This entry searches 10 crystals that contain vanadium for a density of 7.1 g/cm³ within 0.2 g/cm³. Each candidate is calculated in turn with PBEsol in GPAW. Each candidate with its known mean atomic mass:

```
candidate         mean atomic mass (u)
TiVGe2 (Cmmm)                     61.0
NbVO4 (I-4m2)                     34.6
Zr2TaVSi4 (Pmmm)                  65.8
VGa (Cmcm)                        60.3
Ba2VGeS6 (P-3m1)                  59.1
Ti3V3GaGe (R3)                    54.8
Lu2VPO8 (I-4m2)                   46.7
Ta2VW3C6 (Cm)                     86.4
KVTl2F6 (Fm-3m)                   61.3
Zr2NbV2Re (C2/m)                  93.9
```

Within crystals that contain vanadium, earlier data link a higher mean atomic mass with a higher density in most cases. This guides the choice, and the rule is not applied beyond crystals that contain vanadium. The first candidate is NbVO4, with a density of 4.8 g/cm³. Below target, so a higher mean atomic mass is needed. Lu2VPO8, at 46.7 u, gives 6.4 g/cm³. By linear estimate from the last two results, the target lies near a mean atomic mass of 52.0 u. The closest remaining candidate, Ti3V3GaGe at 54.8 u, gives 6.3 g/cm³. Ti3V3GaGe goes against the expected trend and lands further from the target. The mean atomic mass alone does not decide, and the search goes on. The next candidate, VGa, has a higher mean atomic mass of 60.3 u and gives 7.2 g/cm³. This matches the target of 7.1 g/cm³ within the tolerance, so the crystal is the one looked for.